A crystal with a prescribed longitudinal speed of sound from among crystals that contain cobalt

Among 14 crystals that contain cobalt, I looked for one with a longitudinal speed of sound of 4.554 km/s within 0.070 km/s, calculating the longitudinal speed of sound with PET-OMat-S in UPET for one candidate at a time.

I list below the mean atomic mass of each candidate, which is known in advance.

```
candidate           mean atomic mass (u)
Ta2NbCo9 (P-3m1)                    82.1
TaAlCoPt (P4mm)                    115.5
TaCoRhRu (Pmmm)                    111.0
CoAg2Sn2 (P-6m2)                   102.4
Co7Rh (Fmmm)                        64.4
Co3Ag (P6_3/mmc)                    71.2
Nb3Co3Si2GeSn (Pm)                  70.3
Co2SbAsSe2 (P2_1)                   78.7
Co2RuSi6 (I4/mmm)                   43.0
CoNiPt2 (Cmmm)                     126.9
CoPt (NiAs type)                   127.0
Al4CoRh (R-3m)                      45.0
CoNiPt (P2/m)                      104.2
CoCuAg2 (P-6m2)                     84.6
```

Earlier results for crystals that contain cobalt show that those with a higher mean atomic mass mostly have a lower longitudinal speed of sound. I used this trend to guide the choice of candidates.

I started the search with Al4CoRh, whose longitudinal speed of sound came out as 5.901 km/s.

The value exceeds the target. I therefore chose a candidate with a higher mean atomic mass, namely CoNiPt (104.2 u), and obtained 4.811 km/s.

A linear estimate from the last two results places the target near a mean atomic mass of 118.2 u. The nearest remaining candidate is TaAlCoPt, with 115.5 u, which gave 4.994 km/s.

For TaAlCoPt the value moved away from the target rather than toward it. The mean atomic mass therefore does not account for everything, but I kept using it as a guide. Since the result is above the target, the next candidate was CoPt, with a higher mean atomic mass of 127.0 u. This gave 4.598 km/s.

The crystal thus meets the criterion, and the search was complete after four runs.